Adjusting strain along [1-100] under uniaxial stress to set the mean nearest-neighbour distance of SrPtAs (P6_3/mmc)

This search determines the strain along [1-100] under uniaxial stress that brings the mean nearest-neighbour distance of SrPtAs (P6_3/mmc) to 2.7217 Å, within 0.0030 Å. Calculations use PBE and are performed in the unnamed plane-wave code. Runs are available only at the following settings: -3.6, -2.4, -1.2 and 0 %.

The first run is made at 0 % and gives 2.7751 Å. Because stretching a crystal usually moves its atoms apart, and the value obtained so far is too high, the search moves to -1.2 %. This run gives 2.7575 Å. Assuming a linear dependence between the last two runs gives -3.6 %. The closest setting available, -3.6 %, yields 2.7236 Å. The search is terminated: the tolerance is satisfied after three runs.